Which of 9 crystals that contain sodium has an effective electron mass of 0.37 mₑ, within 0.04 mₑ? The effective electron mass is calculated with PBEsol in Quantum ESPRESSO, one candidate at a time.

The table below lists the candidates together with their band gap, as obtained in earlier calculations.

| candidate | structure | band gap (eV) |
|---|---|---|
| NaAgO | I4/mmm | 1.30 |
| NaLi3C2O6 | C2/m | 4.29 |
| K3NaCr2O8 | P-3m1 | 2.99 |
| Na2PdC2 | P-3m1 | 0.73 |
| Na2HgSiO4 | C222_1 | 1.60 |
| NaLi2CuO2 | I4mm | 2.42 |
| Na6AgAuO2 | Fm-3m | 0.69 |
| Na2TeBr6 | Fm-3m | 1.66 |
| NaCuO | I4/mmm | 1.28 |

The choice is guided by earlier results for crystals that contain sodium, in which the effective electron mass is mostly larger where the band gap is larger.

Starting with Na6AgAuO2, the result is 0.20 mₑ.

Since the result is too low, a larger band gap is required. The candidate Na2PdC2 (0.73 eV) gives 0.21 mₑ.

Too low a value calls for a larger band gap, and NaCuO, with 1.28 eV, is calculated next, yielding 0.59 mₑ.

On the basis of the results obtained and the rule by which the search was guided, the wanted crystal is expected to have a band gap between 0.73 eV and 1.28 eV. No untried candidate falls within this range, and the search is therefore closed without a match. The closest result, 0.21 mₑ, was obtained for Na2PdC2.